## Tuning the minimum direct gap of H5C9SClO (P-1) by pressure

We want to find the pressure at which H5C9SClO (P-1) has a minimum direct gap of 2.53 eV, within 0.02 eV. The runs are done with DD-r2SCANH, using VASP. For the structures themselves we relied on a previous relaxation with r2SCAN+D3(BJ). The calculations are limited to a fixed set of settings, namely 0, 1.5, 3 and 4.5 GPa, and no values in between are available.

The first calculation is done at 1.5 GPa. It gives 2.68 eV.

The result lies above the target, and one run alone does not tell us the direction. At 3 GPa we get 2.53 eV.

With this the target of 2.53 eV is reached within the tolerance, and the search ends after two runs.